### RuO2 (rutile): mean nearest-neighbour distance against biaxial strain in the (001) plane

The biaxial strain in the (001) plane giving RuO2 (rutile) a mean nearest-neighbour distance of 1.8862 Å (within 0.0020 Å) is sought. Each run uses PBEsol in Quantum ESPRESSO 7.5. Runs are available only at -3.6, -2.4, -1.2 and 0 %.

Run 1, at 0 %: 1.9324 Å. Value so far is too high. Since stretching a crystal usually moves its atoms apart, the next setting is -2.4 %, which gives 1.9018 Å. From a linear fit to the last two runs, target near -3.6 %. Closest setting -3.6 % gives 1.8866 Å. The result is close enough to 1.8862 Å. Search ends.